Which shear strain between [100] and [010] gives Ti2NiPtSi2 (P2_1/m) a mean nearest-neighbour distance of 2.423 Å, within 0.001 Å, is determined here by calculations with MACE-MPA-0 in MACE 0.3.16. Runs could be performed at 0, +1.12, +2.25 and +3.38 % and at no other settings.

At +3.38 %, the first run yields 2.411 Å. With the first run placed at the extreme end of the range and its result too low, the search could only move in one direction. +1.12 % was therefore tried next, giving 2.419 Å.

On a straight line through the two latest results, the target falls at about 0.0 %, and the run at 0 %, the nearest available setting, gives 2.423 Å. The result falls within the tolerance, which concluded the search.